We have 10 films with (11-20) faces, and we want to find one with an electron affinity of 3.6 eV, within 0.1 eV. The electron affinity is calculated with r2SCAN+D3(BJ) in VASP 6.6.1, one candidate at a time. The crystal structures used here were relaxed beforehand with a different method, r2SCAN. Earlier calculations give us the band gap of every candidate. These values are collected in the following table.

| candidate | crystal structure | film | band gap (eV) |
|---|---|---|---|
| GaInSbP(11-20) | P3m1 | 4.2 Å | 1.62 |
| ZnCdHgTe3(11-20) | P3m1 | 9.0 Å | 1.53 |
| Ga2InSbAs2(11-20) | P3m1 | 6.4 Å | 0.55 |
| AlInSbP(11-20) | R3m | 4.3 Å | 1.96 |
| CsSbF6(11-20) | R-3 | 11.3 Å | 6.22 |
| AlGa2As3(11-20) | P3m1 | 10.0 Å | 1.09 |
| In2SbAs(11-20) | R3m | 4.5 Å | 1.56 |
| BaSrO2(11-20) | P-6m2 | 9.1 Å | 1.31 |
| Hg2TeS(11-20) | R3m | 8.8 Å | 1.00 |
| MgGeN2(11-20) | R3m | 6.4 Å | 1.34 |

Let us use what is already known about films with (11-20) faces. For these crystals, earlier results show that a larger band gap mostly comes with a smaller electron affinity, and this helps us decide which candidate to try.

We begin the search with AlGa2As3(11-20). The result is 4.2 eV.

Since the value exceeds the target, the next candidate should have a larger band gap. The calculation for AlInSbP(11-20), whose band gap is 1.96 eV, gives 3.6 eV.

We can stop here: this crystal meets the target of 3.6 eV.